Finding the pressure at which TiNbCl6 (Fm-3m) reaches a given mean nearest-neighbour distance

In this exercise we look for the pressure at which TiNbCl6 (Fm-3m) has a mean nearest-neighbour distance of 2.342 Å, within 0.003 Å. The calculations are done with PBEsol in GPAW 26.7.0. The setting cannot be varied freely here, because results can be obtained at 0, 1, 2 and 4 GPa and at no other values.

Starting at 0 GPa, we find 2.370 Å. At this stage the value is too high. It is known that pressure usually brings the atoms closer together, and so the setting 2 GPa should bring the value closer to the target. The run gives 2.343 Å. This is within the tolerance of the target, so the search ends here.